Exercise: at which pressure does the lattice parameter a of SiGeSn2 (P-4m2) reach 4.1838 Å, within 0.0060 Å? We answer this with calculations using r2SCAN+SOC in VASP. Only the following settings can be computed: 0, 1.5, 3, 4.5 and 6 GPa.

The first setting is 0 GPa. The value there is 4.2992 Å. We have a value that is too high. It is known that pressure usually shortens the lattice parameters. This points to 3 GPa as the next setting. That run gives 4.2354 Å. The last two runs define a straight line. On it, the target lies at roughly 5.4 GPa. The closest setting we can use is 6 GPa, which gives 4.1832 Å. This is within the tolerance, so the search ends.